**Formation energy across crystals that contain copper: search for a target value**

This search looks through 14 crystals that contain copper for a formation energy of −0.3271 eV/atom, within 0.0200 eV/atom. I ran rev-vdW-DF2 calculations in VASP for one candidate after another.

The mean nearest-neighbour distance of each candidate is known from earlier calculations and is listed below.

| candidate | mean nearest-neighbour distance (Å) |
|---|---|
| CuS (zinc blende) | 2.25 |
| CuPbO2 (P4/nmm) | 2.05 |
| CuGe2SnTe5 (P3m1) | 2.86 |
| Cu2SnPbTe5 (P3m1) | 2.82 |
| In2CuAg (P4mm) | 2.81 |
| TlCu2S2 (I4/mmm) | 2.54 |
| CuBr2 (C2/m) | 2.43 |
| CuTe (rock salt) | 2.73 |
| CuO2 (rutile) | 1.91 |
| Ni4Cu5Pt (P4/mmm) | 2.46 |
| CuO (P4/nmm) | 1.95 |
| Nb3Cu (Cmmm) | 2.72 |
| InCu2Au (P4/mmm) | 2.75 |
| MgCu3S4 (P4mm) | 2.35 |

Among crystals that contain copper, earlier results indicate that a larger mean nearest-neighbour distance usually comes with a higher formation energy. This tells me which candidate to try. Starting candidate: InCu2Au, result −0.0413 eV/atom. The result is above the target. Next came CuBr2, with a smaller mean nearest-neighbour distance of 2.43 Å, which gave −0.5342 eV/atom. The two latest results, joined by a straight line, point to a mean nearest-neighbour distance of roughly 2.56 Å. I chose TlCu2S2, whose mean nearest-neighbour distance of 2.54 Å is closest, and got −0.3461 eV/atom. That matches the target of −0.3271 eV/atom within the tolerance, so this is the crystal I was after.